### Finding the biaxial strain in the (0001) plane that gives CaMgC2O6 (R-3) the wanted band gap

At which biaxial strain in the (0001) plane does the band gap of CaMgC2O6 (R-3) come to 5.06 eV, within 0.01 eV? Calculations with WC in GPAW answer this. Before these calculations, the structures had been relaxed with another method, PBEsol. Runs can only be set up at the following settings: -3.6, -2.4, -1.2 and 0 %.

Starting at 0 %, the result is 5.08 eV. Since the starting setting was an extreme one and its result came out too high, the search can only move in one direction. Trying -2.4 % gives 5.03 eV. Taking a straight line through the last two points, the target falls at about -1.0 %. Running at the nearest setting, -1.2 %, gives 5.06 eV. With this, the result is within the tolerance and we stop after three runs.